**SnPbTeSe (P4/mmm): finding the right biaxial strain in the (001) plane for a target volume per atom**

We want the volume per atom of SnPbTeSe (P4/mmm) at 32.00 Å³, within 0.10 Å³, and need the biaxial strain in the (001) plane that gets us there. Method: WC, program: SIESTA. The available settings are limited to 0, +1.2, +2.4 and +3.6 %, and the answer must be sought among these.

First run at 0 %: 30.56 Å³.
With the value too low and knowing that stretching a crystal usually gives it more volume, we step over to +1.2 %. That run gives 31.25 Å³.
From a straight line through the two latest results, the target should be near +2.5 %. At +2.4 %, the closest option, the result is 31.94 Å³.
Close enough to 32.00 Å³, so we're done.